Setting the density of Zn2SeS (P-4m2) by adjusting the biaxial strain in the (110) plane

The question here is at which biaxial strain in the (110) plane the density of Zn2SeS (P-4m2) reaches 4.583 g/cm³, to within 0.006 g/cm³. We answer it with PBE calculations in VASP 6.6.1. The set of possible runs is fixed: 0, +0.8, +1.6 and +2.4 %.

Starting at +2.4 %, the result is 4.507 g/cm³.
So far the result is too low, and we know that stretching a crystal usually lowers its density. That points to +0.8 % as the next setting. It gives 4.565 g/cm³.
A straight line through the last two runs reaches the target at about +0.30 %. The nearest available setting is 0 %, which gives 4.596 g/cm³.
The target of 4.583 g/cm³ sits between the values for the adjacent settings 0 % and +0.8 %, and neither lies within the tolerance. The search therefore stops with no setting found. The best of the two is 0 %, at 4.596 g/cm³, and linear interpolation suggests the target would be reached at about +0.34 %.